The task is to find, among 13 crystals that contain aluminium, one whose formation energy equals -2.499 eV/atom within 0.100 eV/atom. Calculations with PBE in the unnamed code are done one candidate at a time.

The mean atomic mass requires no new calculation. The table shows it for every candidate.

| candidate | structure | mean atomic mass (u) |
|---|---|---|
| Al5AsP4 | R3m | 33 |
| AlGaW2B2 | C2/m | 81 |
| Al7In2Ni6 | R3 | 51 |
| AlRh | CsCl type | 65 |
| Al4AsP3 | I2_12_12_1 | 34 |
| InAlN2 | R-3m | 42 |
| AlPO4 | I-4 | 20 |
| Sc6AlGa3N10 | Amm2 | 32 |
| AlInO3 | R-3c | 38 |
| SrHfAl2O6 | P4/mmm | 42 |
| Al5GaSb2As4 | Cm | 62 |
| AlCu | NiAs type | 45 |
| Zr3TiAl3Si | Pm | 54 |

Earlier results for crystals that contain aluminium show a pattern. Those with a higher mean atomic mass mostly have a higher formation energy. This guides the choice of candidates.

First, Al5GaSb2As4 is calculated. Its formation energy is -0.352 eV/atom. Too high. We move to a lower mean atomic mass and select Sc6AlGa3N10, with 32 u. There the value is -1.166 eV/atom. The result lies above the target. We therefore turn to a crystal with a lower mean atomic mass: AlPO4, at 20 u. Its value is -2.631 eV/atom. This search closes without a result after three runs. Its guiding rule and the values found so far point to a mean atomic mass above 20 u and below 32 u. No candidate left untried lies in that window. The best approach was -2.631 eV/atom, for AlPO4.